### Matching the volume per atom of Y (hcp) to a goal through the biaxial strain in the plane normal to [001]

We want to find the biaxial strain in the plane normal to [001] at which Y (hcp) has a volume per atom of 31.81 Å³, give or take 0.09 Å³. To find it, we run PBE calculations in the unnamed code. The available settings are limited to -3, -2.5, 0, +0.5 and +2.5 %.

The first run, at 0 %, gives 32.94 Å³. Our current value is too high, and stretching a crystal usually gives it more volume. The search therefore moves to -2.5 %, which gives 31.77 Å³. This run hits the target. At -2.5 % the value is 31.77 Å³, and we needed two runs to get there.